Worked example: the strain along [001] under uniaxial stress at which SiGeO4 (P-42_1m) reaches a given band gap

Here the strain along [001] under uniaxial stress is varied until the band gap of SiGeO4 (P-42_1m) lies within 0.01 eV of 2.63 eV. Every run uses PBEsol and the program GPAW. The settings at which a run can be made are 0, +0.5, +1 and +1.5 %, and none besides.

A first calculation at 0 % yields 2.74 eV. The opening run, at an extreme setting, gave too high a value. That leaves settings on a single side. Next is +0.5 %, with a result of 2.69 eV. A straight line through the last two runs reaches the target at about +1.10 %. The nearest available setting is +1 %, which gives 2.63 eV. This lies within the tolerance, so we are finished after three runs.